From 15 crystals that contain tungsten, a crystal is to be identified whose density is 15.1 g/cm³, within 0.4 g/cm³. The density is obtained one candidate at a time from rVV10 calculations in Quantum ESPRESSO.

The table below lists the mean atomic mass of each candidate, which is already known.

\begin{tabular}{lrr}
\hline
candidate & structure & mean atomic mass (u) \\
\hline
WMo3Te8 & Pmm2 & 124.37 \\
TiWC & P3m1 & 81.24 \\
W3MoTe8 & P-6m2 & 139.02 \\
W7Mo & Im-3m & 172.85 \\
Ti2TaW3 & P3m1 & 138.03 \\
WMoTe3S & P3m1 & 115.77 \\
WMoS6 & Amm2 & 59.02 \\
TiWN & P3m1 & 81.90 \\
VWN2 & P-6m2 & 65.70 \\
Ta2WN3 & P-6 & 97.96 \\
TiWO5 & I4mm & 44.53 \\
ZnWO4 & P2/c & 52.20 \\
AlW3 & Pm-3n & 144.63 \\
ZnWO4 & C2/c & 52.20 \\
WS2 & P6\_3/mmc & 82.65 \\
\hline
\end{tabular}

Earlier results for crystals that contain tungsten show that those with a higher mean atomic mass mostly have a higher density. This guides the choice of candidates.

For W3MoTe8, the first candidate, the calculation gives 8.6 g/cm³.

To raise the result, the search moves to a higher mean atomic mass: W7Mo, with 172.85 u, gives 17.6 g/cm³.

The result lies above the target. The next choice is therefore AlW3, whose mean atomic mass of 144.63 u is lower. Its result is 15.2 g/cm³.

This lies within the tolerance, and the crystal is accordingly the one sought.